For BaF2 (fluorite), we seek the pressure giving a band gap of 7.078 eV, with a tolerance of 0.020 eV, from LDA calculations carried out in ABINIT. Calculations are available only at 0, 4, 8 and 12 GPa.

At 0 GPa, the first calculation yields 6.710 eV. At the extreme setting the first result was too low, which leaves settings on one side only. The next run, at 4 GPa, gave 6.909 eV. The linear estimate from the last two runs places the target near 7.4 GPa. We run at 8 GPa, the closest available setting, and obtain 7.066 eV. The target of 7.078 eV is thus met within the tolerance, and the search stops here.

The table below lists every run described above, in chronological order.

```
pressure (GPa)  band gap (eV)
0                       6.710
4                       6.909
8                       7.066
```